For Nb3Ag2TeS6 (Amm2), runs with PBEsol in VASP 6.6.1 search for the biaxial strain in the (001) plane that brings the mean nearest-neighbour distance to 2.4233 Å, within 0.0040 Å. Runs are possible only at -3, -1.5, 0, +1.5 and +3 %.

First run: 0 %, giving 2.4654 Å. The value so far is too high. Since stretching a crystal usually moves its atoms apart, the next run moves to -3 %, which gives 2.4220 Å. This falls within the tolerance, so the search for 2.4233 Å ends with two runs. Between the runs, an interpolation places exactly 2.4233 Å at about -2.91 %.